### Screening crystals of the Cu3Au type that contain platinum by Fermi velocity

Using PBEsol in CP2K 2026.2, we calculate the Fermi velocity of candidates from a set of 14 crystals of the Cu3Au type that contain platinum, one at a time, until one lies within 0.100 ×10⁵ m/s of 2.516 ×10⁵ m/s.

For every candidate, the mean atomic mass is known beforehand and listed here.

| candidate | mean atomic mass (u) |
|---|---|
| Cu3Pt | 96.43 |
| AlPt3 | 153.06 |
| NbPt3 | 169.54 |
| Fe3Pt | 90.65 |
| GaPt3 | 163.74 |
| Pt3Sn | 175.99 |
| Co3Pt | 92.97 |
| TaPt3 | 191.55 |
| Al3Pt | 69.01 |
| VPt3 | 159.05 |
| TiPt3 | 158.28 |
| PtRu3 | 124.57 |
| ZnPt3 | 162.66 |
| YPt3 | 168.54 |

For crystals of the Cu3Au type that contain platinum, earlier results suggest that the mean atomic mass and the Fermi velocity move in opposite directions: a higher mean atomic mass mostly means a lower Fermi velocity. The choice of candidate follows this rule.

Our first candidate, VPt3, gives a Fermi velocity of 2.701 ×10⁵ m/s. We are above the target. The next crystal, ZnPt3, has a higher mean atomic mass (162.66 u) and gives 4.526 ×10⁵ m/s. The result for ZnPt3 breaks the rule of thumb, a reminder that the mean atomic mass is not the only factor. The search continues. To bring the result down, we choose TaPt3, whose mean atomic mass of 191.55 u is higher. Its result is 2.610 ×10⁵ m/s. This crystal meets the target of 2.516 ×10⁵ m/s within the tolerance, so we stop after three runs.